This section searches 11 crystals that contain caesium for a band gap of 1.76 eV within 0.10 eV, calculating one candidate at a time with PBE+D3(BJ) in GPAW. The geometries on which these values rest were obtained by relaxation with PBEsol.

The candidates are listed below with their mean atomic mass, which is known beforehand.

| candidate | mean atomic mass (u) |
|---|---|
| Cs2GeSnI6 (P4/m) | 122 |
| Cs3RbAu7Sn2 (R3m) | 162 |
| CsKSI3Br3 (R3m) | 92 |
| CsPbI3 (cubic perovskite) | 144 |
| Cs2AgSbF6 (Fm-3m) | 61 |
| CsSnBr3 (cubic perovskite) | 98 |
| CsPbBr3 (Pnma) | 116 |
| Cs4Au7Sn2 (R-3m) | 165 |
| Cs2InAuI6 (P4/mmm) | 134 |
| CsPH2O4 (P2_1) | 29 |
| CsPbBr3 (cubic perovskite) | 116 |

Within crystals that contain caesium, those with a higher mean atomic mass have in earlier results mostly shown a smaller band gap. The next candidate is chosen with this in mind.

The first calculation, for CsPH2O4, yields a band gap of 5.44 eV. The result exceeds the target. The next candidate is therefore Cs2GeSnI6, whose mean atomic mass is higher at 122 u. Its result is 0.22 eV. The value lies below the target. Choosing a lower mean atomic mass, the next candidate is CsKSI3Br3 at 92 u, giving 0.70 eV. Being below the target, the result points to a crystal with a lower mean atomic mass. For Cs2AgSbF6, with 61 u, the calculation gives 2.26 eV. The four runs made did not yield the wanted crystal. Its mean atomic mass is expected to lie between 61 u and 92 u, an estimate based on the results so far and on the rule that directed the search. Every untried candidate lies outside this interval. The closest value obtained was 2.26 eV, for Cs2AgSbF6.